The question addressed by these LDA calculations in SIESTA is at which biaxial strain in the (001) plane the volume per atom of LiBeP (P4/nmm) equals 12.501 Å³, within a tolerance of 0.010 Å³. Runs can be performed at 0, +0.5, +1 and +1.5 %, and at no settings in between.

We start at +1 %, where the calculation yields 12.596 Å³. At this point the result is too high. It is known that stretching a crystal usually gives it more volume. This points the search toward +0.5 %, where the value is 12.497 Å³. The result lies within the tolerance, and the search is complete after two runs. An interpolation between the calculated points places the exact value of 12.501 Å³ at about +0.520 %.